This section determines, by calculation with PBE in GPAW 26.7.0, the strain along [100] under uniaxial stress that gives Si3Ge (C2/m) a uniaxial stress of -2.540 GPa to within 0.200 GPa. At settings other than -1.5, -0.75, +0.75 and +1.5 %, no runs could be done.

The first run, at +1.5 %, gives 2.356 GPa. The current result is too high, and more stretching needs more tensile stress. This fixes the side on which the next setting is chosen. At -0.75 % the calculation gives -1.214 GPa.

By a linear estimate based on the last two runs, the target lies at about -1.59 %. The next run is therefore at -1.5 %, with the result -2.449 GPa. Since this value satisfies the tolerance, the search terminates after three runs.